# Biaxial strain in the (010) plane needed for a given density in WMo3S8 (Pmm2)

Calculations with PBE+D3(BJ), run in VASP, were used to find the biaxial strain in the (010) plane that brings the density of WMo3S8 (Pmm2) to 5.921 g/cm³, allowing a deviation of 0.010 g/cm³. Calculations for this entry are available only at -1, 0, +1 and +2 %.

A first calculation at 0 % returns 5.822 g/cm³. The value so far is too low, and since stretching a crystal usually lowers its density, the next setting to try is -1 %, which gives 5.916 g/cm³. This result lies within the tolerance, and the search ends.